Among 9 crystals that contain ruthenium, one is sought whose volume per atom equals 14.48 Å³ to within 0.10 Å³. Calculations with r2SCAN in VASP are made for a single candidate at a time.

The mean atomic mass is already known for every candidate and is listed below.

| candidate | mean atomic mass (u) |
|---|---|
| FeRu2Sn (Heusler) | 94.17 |
| TaNb2Ru9 (Cmmm) | 106.37 |
| PtRu2 (C2/m) | 132.41 |
| NiRuSi2 (P2_1) | 53.98 |
| TiNi3Ru3Mo (P4mm) | 77.89 |
| Ba3Ru2O7 (I4/mmm) | 60.51 |
| RuN (zinc blende) | 57.54 |
| NiRu5Si3Ge3 (Imm2) | 72.18 |
| Ga2Ru (Fddd) | 80.17 |

The choice is guided by earlier results for crystals that contain ruthenium, in which a higher mean atomic mass usually accompanies a larger volume per atom.

First to be calculated is NiRuSi2, with a volume per atom of 12.02 Å³.

The result lies below the target. The next choice, TaNb2Ru9, has a higher mean atomic mass of 106.37 u and gives 14.55 Å³.

The result is within tolerance of the target, which identifies this as the crystal sought.